### Screening crystals that contain fluorine for a chosen value of minimum direct gap

I want to find which of 13 crystals that contain fluorine has a minimum direct gap of 7.54 eV, within 0.30 eV. I calculate the minimum direct gap one candidate at a time with G0W0@PBE in VASP 6.6.1. I used structures relaxed with PBE as input for these calculations.

Each candidate is listed with its mean atomic mass, known beforehand.

```
candidate      structure  mean atomic mass (u)
NaBiBr2F2           P4mm                    72
CsKF2             P4/mmm                    53
HfInN2F            P-6m2                    68
CsRbClF             P4mm                    68
Ba2Hf2N3F3         P-4m2                    73
LaOF        half-Heusler                    58
RbNaF2              R-3m                    37
Rb2HfF6            P-3m1                    51
CaF2            fluorite                    26
Ag2PtF6            P-3m1                    58
Ag2SiF6            Fm-3m                    40
BaMgF4            P4/mmm                    40
CaCdF4            P4/mmm                    38
```

Earlier results for crystals that contain fluorine show that those with a higher mean atomic mass mostly have a smaller minimum direct gap. I use this to guide the choice.

For Rb2HfF6, the first candidate, I get 10.46 eV. That is too high, so I take a crystal with a higher mean atomic mass: HfInN2F, with 68 u. It gives 1.08 eV. The value falls short, so the next candidate is CsKF2, with the lower mean atomic mass of 53 u. I get 8.28 eV. The result is too high. Next is LaOF, whose mean atomic mass is higher at 58 u, and it gives 7.47 eV. This crystal meets the target within the tolerance, and I stopped after four runs.